**Setting biaxial strain in the (001) plane so that MgAg2SiS4 (I-4) has the wanted minimum direct gap**

This search concerns MgAg2SiS4 (I-4): which biaxial strain in the (001) plane gives a minimum direct gap of 1.94 eV, within 0.01 eV? Each run is a PBE+D3(BJ) calculation in VASP. Structural relaxation was done beforehand, with PBEsol. The settings available for the runs are 0, +1.5, +3 and +4.5 %, and no others.

The search opens with a run at 0 %, which gives 2.01 eV. The value from the first run, made at the extreme setting, is too high. With only one direction left, we take +3 % next. The result is 1.94 eV. This meets the target of 1.94 eV within the tolerance. The search is complete.